Among 10 crystals that contain tin, we look for a shear modulus of 37 GPa within 2 GPa. Candidates are run one after another, with SevenNet-0 in SevenNet.

We already have the formation energy of every candidate from earlier calculations. The table shows them.

```json
[
  {"candidate": "MnCoSn2", "structure": "Imm2", "formation energy (eV/atom)": -0.08},
  {"candidate": "Zn4SiSnO8", "structure": "C2/m", "formation energy (eV/atom)": -1.71},
  {"candidate": "CaSnO3", "structure": "R-3", "formation energy (eV/atom)": -2.31},
  {"candidate": "Ge3Sn5", "structure": "P-43m", "formation energy (eV/atom)": 0.04},
  {"candidate": "Si6GeSnO16", "structure": "C2/m", "formation energy (eV/atom)": -2.33},
  {"candidate": "Si4GeSn2", "structure": "R3m", "formation energy (eV/atom)": 0.10},
  {"candidate": "ZnSnO3", "structure": "C2/m", "formation energy (eV/atom)": -1.56},
  {"candidate": "GeSn", "structure": "zinc blende", "formation energy (eV/atom)": 0.04},
  {"candidate": "Li2MgSnSe2S2", "structure": "Pc", "formation energy (eV/atom)": -1.00},
  {"candidate": "CaSnSO2", "structure": "P4/mmm", "formation energy (eV/atom)": -1.56}
]
```

We use a trend from earlier results for crystals that contain tin: where the formation energy is higher, the shear modulus is mostly lower.

We start with ZnSnO3, which gives 42 GPa. Since the result is too high, the next candidate has a higher formation energy: MnCoSn2, at -0.08 eV/atom, giving 36 GPa. This is the crystal we wanted. We stop here.